Picking a crystal by its net spin moment per atom from crystals that contain neodymium

Among 9 crystals that contain neodymium, which reaches a net spin moment per atom of 1.52 μB to within 0.04 μB? VASP calculations with r2SCAN, one candidate at a time, will tell.

Previous calculations provide the volume per atom for each candidate, shown in the table.

```
candidate         structure  volume per atom (Å³)
NdTe              rock salt                  33.3
NdN               rock salt                  16.7
NdO               rock salt                  15.7
Nd2O3                 P-3m1                  15.1
NdSe              rock salt                  27.2
NdGaO3     cubic perovskite                  11.3
NdS               rock salt                  24.1
Nd2CuO4              I4/mmm                  13.2
Nd2NiO4              I4/mmm                  12.9
```

In earlier results for crystals that contain neodymium, volumes per atom and net spin moments per atom mostly rise together: a larger volume per atom, a larger net spin moment per atom. The selection follows this trend.

First run: NdTe, giving 1.84 μB.

Since that is too high, NdSe, with a smaller volume per atom of 27.2 Å³, is next. Result: 1.81 μB.

The value exceeds the target, so the next candidate has a smaller volume per atom. NdS, at 24.1 Å³, gives 1.78 μB.

The result is above the target. We move to a smaller volume per atom and take NdN (16.7 Å³), which gives 1.50 μB.

That is the crystal sought. Search complete after four runs.